Search over the share of Sn replaced by Ge for a target density of Sn (Ia-3)

Using r2SCAN in GPAW, we searched for the share of Sn replaced by Ge at which the density of Sn (Ia-3) came to 6.05 g/cm³, within 0.02 g/cm³. The only settings at which runs could be carried out were 0, 25, 50, 75 and 100 %.

The first setting tried was 75 %, and the result was 5.93 g/cm³. The value was below the target. Since one run could not show the direction, a second run was made at 25 %, which gave 6.14 g/cm³. The last two runs, joined by a straight line, pointed to about 46 %. Since the nearest available setting was 50 %, the run was made there. It gave 6.05 g/cm³. This met the target of 6.05 g/cm³ within the tolerance, so the search was complete.